## Screening crystals of space group Aem2 that contain selenium by Debye temperature

Which of 9 crystals of space group Aem2 that contain selenium has a Debye temperature of 187.9 K, to within 4.0 K? We calculate the Debye temperature one candidate at a time with PET-OMat-S in UPET. The table below lists the mean nearest-neighbour distance of each candidate, taken from earlier calculations.

| candidate | mean nearest-neighbour distance (Å) |
|---|---|
| CdAg2SnSe4 | 2.60 |
| TiZnCu2Se2S2 | 2.32 |
| GaCuSiSe4 | 2.34 |
| CuAgHgGeSe4 | 2.47 |
| CdAg2SnTe2Se2 | 2.69 |
| Ag2HgGeTe3Se | 2.64 |
| ZrZnCu2Se4 | 2.43 |
| BeCu2SnSe4 | 2.33 |
| In2CuAgSe4 | 2.50 |

Earlier work on crystals of space group Aem2 that contain selenium shows that their Debye temperatures mostly fall as their mean nearest-neighbour distances grow, so the mean nearest-neighbour distance of a candidate is a fair guide to its Debye temperature. The first candidate is GaCuSiSe4, and its Debye temperature comes out as 240.8 K. The result is above the target. Next is In2CuAgSe4, with a larger mean nearest-neighbour distance of 2.50 Å, which gives 189.6 K. This crystal is the one we were looking for.